## Finding the pressure that gives SrO (rock salt) the wanted lattice parameter a

The question here is at which pressure the lattice parameter a of SrO (rock salt) reaches 5.07 Å, within 0.01 Å. Calculations with SCAN in VASP 6.6.1 are used to answer it. Runs are possible at 0, 5, 10 and 20 GPa and at no other setting.

A first run at 20 GPa gives 4.91 Å.

The value so far is too low. Since pressure usually shortens the lattice parameters, the next run moves to 5 GPa, which gives 5.08 Å.

With 5.08 Å at 5 GPa, the target of 5.07 Å is met after two runs.

An interpolation between the runs gives about 5.88 GPa as the setting for exactly 5.07 Å.